We want to find the shear strain between [11-20] and [1-100] at which Ti (hcp) has a Fermi velocity of 3.05 ×10⁵ m/s, within 0.01 ×10⁵ m/s. To find it, we use calculations with r2SCAN, carried out in VASP 6.6.1. Calculations are available only at the following settings: 0, +1.5, +3 and +4.5 %.

Our starting point is +4.5 %, which gives 3.00 ×10⁵ m/s. Since the first run already sat at one end of the range of settings and its value was too low, the remaining candidates all lie on one side of it. Of these, +1.5 % comes next, and it gives 3.10 ×10⁵ m/s.

A linear estimate from the last two runs puts the target at about +3.0 %. The nearest setting we can use is +3 %, and it gives 3.06 ×10⁵ m/s. That is close enough to 3.05 ×10⁵ m/s, and the search stops after three runs.